At what biaxial strain in the (001) plane does the strain normal to the plane of Pt2SnPb7 (Cm) come to 0.8 %, within 0.1 %? Calculations with PBEsol in VASP 6.6.1 will settle this. The calculations are limited to a fixed set of settings, namely -1, -0.5, +0.5 and +1 %, and no values in between are available.

At +0.5 %, the starting point, the result is -0.5 %. The value so far is too low. Since a crystal that is stretched in a plane usually gets thinner across it, the next setting should lie on the side this indicates, and so we take -0.5 %, which gives 0.5 %. From a linear estimate based on the last two runs, the target should lie near -0.80 %. The run at -1 %, as close as the settings allow, gives 1.0 %. No setting delivers a result within the tolerance. The target of 0.8 % is bracketed by the adjacent settings -1 % and -0.5 %, but neither one is close enough. We therefore report -1 %, with 1.0 %, as the nearest, and note that a linear estimate puts the target at about -0.80 %.